## Matching a prescribed surface energy within a set of films that contain cadmium

To find which of 9 films that contain cadmium reaches a surface energy of 0.123 J/m² within 0.030 J/m², the candidates are calculated one by one with SevenNet-l3i5 in SevenNet 0.13.0.

Listed in the following table is the mean nearest-neighbour distance of each candidate, as obtained in earlier calculations.

```
candidate        crystal structure    film  mean nearest-neighbour distance (Å)
MgCdS2(110)                 P4/mmm   8.0 Å                                2.626
CdHg4Te5(100)                I-4m2   4.7 Å                                2.788
HgCdTe2(11-20)                P3m1   6.9 Å                                2.821
MgZn2CdO4(010)                Amm2   7.9 Å                                1.947
CdSe(110)              zinc blende  11.0 Å                                2.643
CdGeP2(110)                  I-42d   8.1 Å                                2.384
ZnCdHgTe3(010)                Imm2   9.0 Å                                2.733
AlInCdO4(11-20)                R3m   5.0 Å                                1.961
Cd5Se2S3(11-20)                R3m   8.4 Å                                2.538
```

Within films that contain cadmium, earlier results show that the surface energy is mostly lower where the mean nearest-neighbour distance is larger. This tendency guides the selection.

The first candidate is AlInCdO4(11-20), with a surface energy of 0.929 J/m².

Next comes Cd5Se2S3(11-20), chosen for its larger mean nearest-neighbour distance of 2.538 Å because the last result was too high, and it yields 0.299 J/m².

Linear estimation from the last two results gives a mean nearest-neighbour distance of about 2.699 Å. Of the remaining crystals, ZnCdHgTe3(010), at 2.733 Å, lies nearest, and it yields 0.141 J/m².

This crystal is therefore the one that was sought.